Which of 12 crystals of space group P4/mmm has a longitudinal speed of sound of 3.9 km/s, within 0.1 km/s? Each candidate is calculated in turn. The calculations use PET-OMAD-S in UPET.

Earlier calculations give the volume per atom of each candidate. The table lists them.

```
candidate,volume per atom (Å³)
YScCu2,18.317
Sc2SbAs,22.210
ZnSnSe2,22.357
PtRh,14.192
VPt,13.751
TaNbP2,15.847
Ge2SeS,20.282
HgPbTeS,26.939
Cs4SnPbCl12,31.155
AlCuPt2,13.596
Rb2BrCl,37.727
CuRe,13.119
```

Earlier results for crystals of space group P4/mmm show a trend. Those with a larger volume per atom mostly have a lower longitudinal speed of sound. This guides the choice. The rule applies only to crystals of space group P4/mmm.

The search starts with Rb2BrCl. The result is 2.8 km/s. The result is below the target. So a crystal with a smaller volume per atom comes next: HgPbTeS, at 26.939 Å³. It yields 3.0 km/s. The result is too low. Next comes Ge2SeS, with a smaller volume per atom of 20.282 Å³. Its value is 4.6 km/s. Linear estimate: the target lies at a volume per atom of about 23.194 Å³. Among those left, ZnSnSe2 is closest, with 22.357 Å³. It gives 3.9 km/s. The match is found. The search ends here, after four runs.